**The minimum direct gap of Ba3Ti2PbO9 (Amm2) as a function of pressure: locating a target value**

At which pressure does Ba3Ti2PbO9 (Amm2) reach a minimum direct gap of 1.81 eV, within 0.04 eV? We determine this by PBE calculations with VASP 6.6.1. Each run must use one of the settings 0, 4, 8 and 16 GPa. Other settings are not available.

We start at 16 GPa and obtain 2.41 eV. Because the opening run was made at an extreme setting and already gave a value that is too high, the search can only move in one direction. We continue with 4 GPa, which yields 1.80 eV. The result is within the tolerance, which completes the search. In total we made two runs.